## Selection of crystals of space group Pmm2 by effective hole mass

The target is an effective hole mass of 1.1 mₑ, with a tolerance of 0.1 mₑ. The candidates are 11 crystals of space group Pmm2. The effective hole mass comes from PBEsol calculations in Quantum ESPRESSO, one crystal at a time. Below is the band gap for every candidate. These values were calculated earlier.

\begin{tabular}{lr}
\hline
candidate & band gap (eV) \\
\hline
KNaHf4Bi2O12 & 3.4 \\
Al6Sb5P & 0.6 \\
ZnCdSeS & 0.9 \\
MgZnSeS & 2.0 \\
CaHf2PbO6 & 3.3 \\
Sc2AlIn3N6 & 0.9 \\
Ti2AlTlS6 & 0.8 \\
Al3InSb2As2 & 0.4 \\
Al3Ga3As2P4 & 1.2 \\
AlGa5As3P3 & 1.2 \\
Sc3AlIn2N6 & 1.0 \\
\hline
\end{tabular}

Earlier results for crystals of space group Pmm2 show that a larger band gap mostly goes with a larger effective hole mass. This guides the choice of candidates.

First candidate: Al3Ga3As2P4, with an effective hole mass of 0.2 mₑ. This is too low. A crystal with a larger band gap is next: CaHf2PbO6, with 3.3 eV. It gives 1.1 mₑ. The crystal meets the target. No further candidates are needed.